To find a crystal among 12 crystals that contain lanthanum whose density of states near the Fermi level is 1.71 states/eV per atom, within 0.06 states/eV per atom, we run rev-vdW-DF2 calculations in VASP 6.6.1 for one candidate at a time.

We begin from the volume per atom of each candidate, known from earlier calculations and shown in the table below.

| candidate | structure | volume per atom (Å³) |
|---|---|---|
| LaAl3Ag | I4mm | 20.968 |
| LaNi2Sn2 | I4/mmm | 20.774 |
| LaS | rock salt | 25.018 |
| LaCl | R-3m | 32.118 |
| LaAl | CsCl type | 27.116 |
| LaPd3 | Cu3Au type | 18.457 |
| LaCoSO2 | Pmm2 | 14.845 |
| La2AlFeO6 | Pmmm | 11.021 |
| LaNi2Si2 | I4/mmm | 16.245 |
| ThLa | CsCl type | 33.099 |
| LaZn | CsCl type | 25.952 |
| LaAl3Pd | I4mm | 20.363 |

The choice is guided by a trend seen in earlier results for crystals that contain lanthanum: a larger volume per atom mostly comes with a higher density of states near the Fermi level. Starting with LaPd3, we obtain 0.24 states/eV per atom. This is too low, so we turn to a crystal with a larger volume per atom: ThLa, with 33.099 Å³. It gives 2.17 states/eV per atom. From a linear estimate based on the last two candidates, a volume per atom of about 29.609 Å³ should meet the target. The nearest remaining crystal is LaAl, with 27.116 Å³, and its result is 0.41 states/eV per atom. Following a straight line through the previous two results leads to a volume per atom of about 31.535 Å³, so the next candidate is LaCl, at 32.118 Å³. It gives 1.71 states/eV per atom. That settles the search: this crystal is the one that was looked for.